# Search over pressure for a target lattice parameter c of LuYN2 (P-3m1)

At which pressure does the lattice parameter c of LuYN2 (P-3m1) reach 16.2776 Å, within 0.0200 Å? optB88-vdW calculations in VASP 6.6.1 answer this. Calculations are available only at 0, 4, 8, 12 and 16 GPa.

Starting at 12 GPa, the run gives 16.3746 Å.

The current result is too high, and pressure usually shortens the lattice parameters. The search therefore moves to 16 GPa. This gives 16.2794 Å.

The result lies within the tolerance, and the search stops here.